We search 8 crystals of space group I4/mcm for one with a density of 8.61 g/cm³ to within 0.20 g/cm³. Candidates are calculated one after another using PET-OMAD-S in UPET 0.3.1.

The mean atomic mass of each candidate is already known and is listed below.

| candidate | mean atomic mass (u) |
|---|---|
| InS | 73 |
| SrBe2N2 | 27 |
| KInTe2 | 102 |
| In5Bi3 | 150 |
| InTlS2 | 96 |
| TlS | 118 |
| TiV4Si3 | 42 |
| GaS | 51 |

The choice of the next candidate follows a tendency seen in earlier results for crystals of space group I4/mcm, where a higher mean atomic mass mostly goes with a higher density. The first candidate is SrBe2N2, with a density of 3.81 g/cm³. This is too low, so a crystal with a higher mean atomic mass comes next: In5Bi3, whose mean atomic mass is 150 u. It gives 8.95 g/cm³. Since the result is too high, the next candidate should have a lower mean atomic mass. We choose TlS, with 118 u, and obtain 7.80 g/cm³. The search ends here without a match for the target of 8.61 g/cm³. The results obtained so far, read alongside the guiding rule, indicate that the wanted crystal should have a mean atomic mass between 118 u and 150 u. No candidate that remains untried has a mean atomic mass in this interval. Of the crystals computed, In5Bi3 came closest, with a value of 8.95 g/cm³.